The runs below seek the pressure at which NbSiC2 (P6_3mc) has a mean nearest-neighbour distance of 1.9218 Å, within 0.0020 Å. All of them were carried out with r2SCAN in the unnamed code. Calculations in this data set can be run only at 0, 4, 8, 12 and 16 GPa, and no intermediate settings are available.

The first run, at 0 GPa, gives 1.9592 Å. The result up to here was too high. Given that pressure usually brings the atoms closer together, the appropriate next setting was 4 GPa, and it gave 1.9462 Å. According to a linear estimate based on the last two runs, the target is reached at about 11.5 GPa. The nearest available setting is 12 GPa, where the result is 1.9231 Å. The target is reached at 12 GPa, with 1.9231 Å. This took three runs in all.

Each run mentioned in this section appears in the table below, arranged in the order of execution.

```
pressure (GPa),mean nearest-neighbour distance (Å)
0,1.9592
4,1.9462
12,1.9231
```